**Locating a target band gap among crystals of space group Cm that contain phosphorus**

The search is for a crystal among 8 crystals of space group Cm that contain phosphorus whose band gap is 0.78 eV, within 0.06 eV. Candidates are calculated one at a time with SCAN in VASP. Relaxation of the crystal structures had been done with PBE before the present calculations. The candidates and their known mean atomic masses are as follows.

```
candidate,mean atomic mass (u)
Ga4AsP3,56
Ga3In3AsP5,65
AlIn5AsPN4,64
Al2GaIn3AsP5,58
Bi4P3Cl3,104
Al4AsP3,34
Ga7InAs3P5,61
In4AsP3,78
```

The choice of candidates rests on earlier results for crystals of space group Cm that contain phosphorus: in these, a higher mean atomic mass usually comes with a smaller band gap.

1. The first candidate is Bi4P3Cl3, whose band gap comes out as 0.00 eV.
2. The value falls short of the target, so the search moves to a lower mean atomic mass, taking Ga3In3AsP5 (65 u). Its result is 0.77 eV.

It is thus the crystal that was looked for.